Out of 14 crystals that contain gallium, I want one whose minimum optical phonon frequency comes to 49.70 cm⁻¹ within 3.00 cm⁻¹. The calculations use PBEsol in the unnamed code, and I do them for one candidate at a time.

Earlier calculations give the volume per atom for each candidate, as follows.

```
candidate    structure  volume per atom (Å³)
GaN                R3m                11.374
GaCuW2O8            P2                10.629
Al2Ga2InSb5        R3m                29.977
TaGaO4        I4_1/amd                11.017
GaIn2Bi3          Imm2                35.769
AlGa2Sb2As      C222_1                26.571
GaInO3        P6_3/mmc                11.547
Al3Ga2Sb5        I-4m2                28.934
Al4GaN5           R-3m                 8.502
Ga2Ni            P-3m1                13.838
AlGaIn2P4           Cm                22.667
Al2Ga2InAs5       Imm2                23.765
AlGa7P8          P-4m2                20.157
ThGaSi           I-4m2                20.792
```

Earlier results for crystals that contain gallium show that those with a larger volume per atom mostly have a lower minimum optical phonon frequency. This relation guides the choice among the candidates.

For Al2Ga2InSb5, the first candidate, I get 27.23 cm⁻¹. The value lies below the target, which points to a smaller volume per atom. The next candidate is Al2Ga2InAs5, with 23.765 Å³, and it yields 49.08 cm⁻¹. This is the crystal I was looking for, so the search ends here.